Screening crystals that contain selenium for a target effective hole mass

To find which of 10 crystals that contain selenium came to an effective hole mass of 0.269 mₑ, within 0.030 mₑ, candidates were calculated singly in VASP with rev-vdW-DF2. Below, each candidate is listed with its minimum direct gap, taken from earlier calculations.

```json
[
  {"candidate": "Ga7InSe7S (P3m1)", "minimum direct gap (eV)": 0.6},
  {"candidate": "HfSe2 (CdI2 type)", "minimum direct gap (eV)": 1.4},
  {"candidate": "Al2SeS (R3m)", "minimum direct gap (eV)": 2.3},
  {"candidate": "CdPSe3 (R-3)", "minimum direct gap (eV)": 1.3},
  {"candidate": "Mo4Te3Se5 (Pm)", "minimum direct gap (eV)": 0.9},
  {"candidate": "B2Se3 (R-3c)", "minimum direct gap (eV)": 0.9},
  {"candidate": "Bi6Te3Se4S2 (P-1)", "minimum direct gap (eV)": 0.7},
  {"candidate": "SnPbSeS (Amm2)", "minimum direct gap (eV)": 0.7},
  {"candidate": "Ga4In4Se7S (Pm)", "minimum direct gap (eV)": 0.4},
  {"candidate": "Pb2SeS (P4/nmm)", "minimum direct gap (eV)": 0.3}
]
```

For crystals that contain selenium, earlier results indicated that the effective hole mass was mostly larger where the minimum direct gap was larger. This rule guided the search. The first candidate was B2Se3, whose effective hole mass came out as 0.457 mₑ. Since the value exceeded the target, the next candidate was Ga7InSe7S, with a smaller minimum direct gap of 0.6 eV. Its result was 0.205 mₑ. To raise the value, Bi6Te3Se4S2 was calculated next, its minimum direct gap being 0.7 eV and thus larger. The result was 0.262 mₑ. With this result the crystal sought was found, and no further candidates were calculated.